## Target defect formation energy: a search among point defects in crystals that contain lead

The task is to find a crystal with a defect formation energy of 4.183 eV, within 0.200 eV, among 12 point defects in crystals that contain lead. Calculations run one by one with PET-OMat-S in UPET.

Earlier calculations give the outward shift of the neighbours for every candidate. These values are listed here.

```
candidate    crystal structure                                                                defect  mean outward shift of neighbours (Å)
HgPbS2                     R3m                                          Hg vacancy, cell of 27 atoms                                 0.146
Li4PbSe2I2              P4/mmm                                   Pb-on-Se antisite, cell of 36 atoms                                 0.190
GaHg2PtPb2                R-3m                                          Pt vacancy, cell of 23 atoms                                −0.088
HfPbO3                    Pbam                                          Hf vacancy, cell of 39 atoms                                 0.239
Sn2Pb3Se2S3                R3m                     Sn-on-Se antisite (site 1 of 2), cell of 30 atoms                                −0.019
Sn3PbSe4                 Pm-3m                           Se vacancy (next to 6 Sn), cell of 31 atoms                                −0.070
Nb6SnPb                   Pm-3                                   Nb-on-Sn antisite, cell of 32 atoms                                −0.041
Mg2Pb2Se3S                  Cm                   S vacancy (next to 3 Mg and 3 Pb), cell of 31 atoms                                 0.115
CaPb3               Cu3Au type                                   Ca-on-Pb antisite, cell of 32 atoms                                 0.025
Pb4TeSe3                  R-3m                            Se vacancy (site 2 of 2), cell of 31 atoms                                −0.030
SnPb2SeS2                 P3m1  Sn vacancy, +1% biaxial strain in the (0001) plane, cell of 23 atoms                                 0.068
GaPb3                 P6_3/mmc                                   Pb-on-Ga antisite, cell of 24 atoms                                 0.051
```

For point defects in crystals that contain lead, earlier results link outward shift of the neighbours and defect formation energy. A larger outward shift of the neighbours mostly means a higher defect formation energy. The next candidate is chosen on that basis.

1. The search starts with the Sn-on-Se antisite in Sn2Pb3Se2S3, which gives 2.245 eV.
2. The result is below the target. The Ca-on-Pb antisite in CaPb3 has a larger outward shift of the neighbours (0.025 Å) and is tried next. It gives −1.042 eV.
3. Unexpected: the Ca-on-Pb antisite in CaPb3 ends up further from the target. The outward shift of the neighbours is not the whole story. The search continues. To bring the result up, the Pb-on-Se antisite in Li4PbSe2I2 is calculated next, with a larger outward shift of the neighbours of 0.190 Å. It gives 4.081 eV.

This crystal fits. The search is complete after three runs.